Which of 14 crystals that contain nitrogen has a shear modulus of 81.83 GPa, within 4.00 GPa? The shear modulus is calculated for one candidate at a time with PET-OMAD-S in UPET.

Earlier calculations give the following formation energies for the candidates.

| candidate | structure | formation energy (eV/atom) |
|---|---|---|
| B8P7N | P3m1 | -0.3902 |
| Zr2Hf3N5 | R-3m | -1.9621 |
| ZrNbCN | P4mm | -1.2115 |
| InBAsN | R3m | -0.1346 |
| MgZn2N2 | P-3m1 | -0.2885 |
| SiGeSn2N4 | Pmc2_1 | -0.3133 |
| ZrHf4N5 | Immm | -1.9471 |
| MgIn2GeN4 | I-4 | -0.3350 |
| RbAu3IN | P3m1 | 0.1266 |
| YSc5N6 | C2/m | -2.0344 |
| Mg4Si2GeSnN8 | P1 | -0.9246 |
| Ga3In2AsN6 | P3m1 | -0.0696 |
| ZrTaV2N4 | R-3m | -1.3149 |
| Ta3Nb2VN6 | P321 | -1.2900 |

Candidates are selected according to a trend among crystals that contain nitrogen: earlier results show that a higher formation energy mostly goes with a lower shear modulus.

Calculation begins with ZrTaV2N4, whose shear modulus is 105.09 GPa. The value is too high. Mg4Si2GeSnN8 is calculated next, because its formation energy of -0.9246 eV/atom is higher. The result is 83.88 GPa. This meets the target of 81.83 GPa within the tolerance, so the crystal is the one looked for.